Task: among 9 crystals that contain oxygen, find one whose transverse speed of sound is 2.657 km/s, within 0.080 km/s. The transverse speed of sound comes from PBE calculations in VASP, done one at a time. The mean atomic mass of every candidate is known beforehand:

| candidate | structure | mean atomic mass (u) |
|---|---|---|
| ZrHfGe2O8 | I-4m2 | 45.25 |
| Ti2N2O | I4/mmm | 27.95 |
| MgIn4CdO8 | F-43m | 51.71 |
| ScGaBi2O6 | R3 | 62.86 |
| LiTa2AgO6 | R3 | 57.27 |
| LaYAl2O6 | P4/mmm | 37.78 |
| CaTiO3 | cubic perovskite | 27.19 |
| ZrSnPb2O6 | Cm | 72.03 |
| Mg3SO2 | P-3m1 | 22.83 |

Earlier results for crystals that contain oxygen show that those with a higher mean atomic mass mostly have a lower transverse speed of sound. This guides the choice of the next candidate.

1. LaYAl2O6 is calculated first. The result is 4.720 km/s.
2. Too high. The search moves to a higher mean atomic mass and takes ZrSnPb2O6 (72.03 u). Its result is 2.657 km/s.

The target of 2.657 km/s is met by ZrSnPb2O6, at 2.657 km/s. That took two runs.